The goal is the strain along [001] under uniaxial stress that brings the transverse strain of Pd2Pt2Si3Ge (Pm) to -0.58 %, within 0.10 %. We calculate with r2SCAN in VASP 6.6.1. For this question, the data set offers runs at -3, -1.5, +1.5 and +3 % and nowhere else.

The search begins at -3 %, which gives 1.12 %.

The value so far is too high. Since a crystal that is stretched in one direction usually shrinks across it, the search moves to +1.5 %, which gives -0.51 %.

The result is close enough to the target, and no further run is needed.